# Search for the pressure that sets the density of Ti (hcp)

The aim is to find the pressure at which Ti (hcp) has a density of 4.639 g/cm³, within 0.020 g/cm³. The density is calculated with MEAM in LAMMPS. The available settings are limited to 0, 3, 6, 9 and 12 GPa.

We start at 0 GPa, which gives 4.514 g/cm³. So far the value is too low. The next setting, 3 GPa, is chosen on the side indicated by the fact that pressure raises the density, and it gives 4.633 g/cm³. With this result inside the tolerance, the search is complete after two runs.